Target: a density of 3.15 g/cm³, within 0.01 g/cm³, for Al4GaAs2P3 (Imm2). Setting varied: biaxial strain in the (001) plane. Method: PBE in VASP. Only the settings 0, +1, +2 and +3 % can be computed.

Run one, at +2 %: 3.12 g/cm³.

The current value is too low, and stretching a crystal usually lowers its density. This points to +1 % as the next setting. It gives 3.15 g/cm³.

This matches the target within the tolerance. The search ends here, after two runs.